I ran MS2 in VASP to find the biaxial strain in the (0001) plane at which Mo2Se3S (P-6m2) reaches an effective electron mass of 0.60 mₑ. The tolerance was 0.01 mₑ. Before these calculations, the structures were relaxed with PBE+D3(BJ). The settings available to me are -1.5, -0.75, 0 and +0.75 %, and nothing in between.

Starting at 0 %, I got 0.67 mₑ. That lies above the target. A second run at +0.75 % was needed to find the direction. It gives 0.71 mₑ.

A straight line through the last two runs reaches the target at about -1.31 %. The nearest available setting is -1.5 %, which gives 0.60 mₑ. That is close enough to the target of 0.60 mₑ, and I stopped there.